Among 11 crystals that contain barium, we looked for an elastic constant C12 of 20.2 GPa to within 2.0 GPa, calculating one candidate at a time with PET-MAD-S 1.6 in UPET. The mean nearest-neighbour distance of each candidate was already known from earlier calculations and is listed below.

```
candidate   structure  mean nearest-neighbour distance (Å)
Ba2TaBiO6       Fm-3m                                2.230
Ba2HF3            R3m                                2.677
BaPbCl2F2        R-3m                                2.827
BaCl2        fluorite                                3.178
Ba2YTaO6        Fm-3m                                2.218
Ba2CdSe2F2      P-4m2                                2.663
BaBr2        fluorite                                3.343
BaAgAs       P6_3/mmc                                2.946
BaI2         fluorite                                3.593
BaPtPb          P2_13                                2.902
Ba2ZrHfSe6      P-3m1                                2.855
```

Earlier results for crystals that contain barium showed that those with a larger mean nearest-neighbour distance mostly have a lower elastic constant C12. This guided the choice of candidates.

For Ba2ZrHfSe6, the first candidate, the result was 29.8 GPa. Too high. The next candidate, BaAgAs, had a larger mean nearest-neighbour distance of 2.946 Å and came out at 32.9 GPa. This went the wrong way for BaAgAs, contrary to the rule of thumb. Clearly the mean nearest-neighbour distance did not account for everything, and the search continued. Since the result was too high, we chose BaCl2, with a larger mean nearest-neighbour distance (3.178 Å). Its result was 20.3 GPa. So this was the crystal in question, found after three runs.